### Matching a wanted volume per atom within a set of crystals that contain gadolinium

In this section, 11 crystals that contain gadolinium were searched for one with a volume per atom of 19.33 Å³ to within 0.50 Å³. The runs were made one after another with PBE+U in VASP 6.6.1. The table below lists the mean atomic mass of the candidates, which was known before the search began.

| candidate | structure | mean atomic mass (u) |
|---|---|---|
| Gd2Al3Fe14 | R-3m | 61.96 |
| GdLu4Ni19B6 | P6/mmm | 67.91 |
| Gd3NCl6 | P-1 | 69.85 |
| GdTlPt | Pnma | 185.57 |
| GdY2GaNi3 | Cmcm | 82.98 |
| Gd2ScNbO7 | Imma | 51.30 |
| Gd3Ni13C2 | P6/mmm | 69.93 |
| GdNi4B4 | P4_2/nmc | 48.36 |
| BaGdAl3Au | Fddd | 95.42 |
| GdSiNO2 | P6_3/mcm | 46.27 |
| GdGa3Ru | Pm-3m | 93.50 |

Among crystals that contain gadolinium, a higher mean atomic mass had mostly gone with a larger volume per atom in earlier results. The choice of candidates followed this trend. For GdLu4Ni19B6, the first candidate, the volume per atom was 11.91 Å³. Too low a value led to BaGdAl3Au, whose mean atomic mass of 95.42 u was higher. The calculation gave 25.36 Å³. A straight line through the last two results put the target at a mean atomic mass of about 83.09 u. Of the candidates left, GdY2GaNi3 came nearest, at 82.98 u, and it gave 19.24 Å³. This crystal was therefore the one sought, and the search ended after three runs.